Calculations with SevenNet-l3i5+D3(BJ) in SevenNet 0.13.0 were made one candidate at a time to find which of 10 crystals that contain tellurium had a density of 7.109 g/cm³, with a tolerance of 0.200 g/cm³. Already known for all candidates was the mean atomic mass, as shown in the following table.

```
candidate       structure  mean atomic mass (u)
AlGaTeS2             Pmm2                  57.7
Bi2Te2O              C2/m                 137.8
Mg5TeS4             I-4m2                  37.7
WMoTeSe3             C2/m                 107.4
Zn2HgTe3               P1                 119.0
Mg3Zn3Hg4Te6S4         Pm                  98.3
As2Te3               C2/m                 106.5
In8Te3Se3S2            Pm                 100.1
Mg5ZnHg4Te6S4          Pm                  94.2
Bi2TeS2              R-3m                 121.9
```

Among crystals that contain tellurium, a higher mean atomic mass had mostly gone with a higher density in earlier results. The choice of candidates followed this trend. Starting with In8Te3Se3S2, the calculation gave 5.344 g/cm³. Too low a value led to Bi2TeS2, whose mean atomic mass of 121.9 u was higher. The calculation gave 7.179 g/cm³. It was thus the crystal that had been looked for, with a result matching the target of 7.109 g/cm³.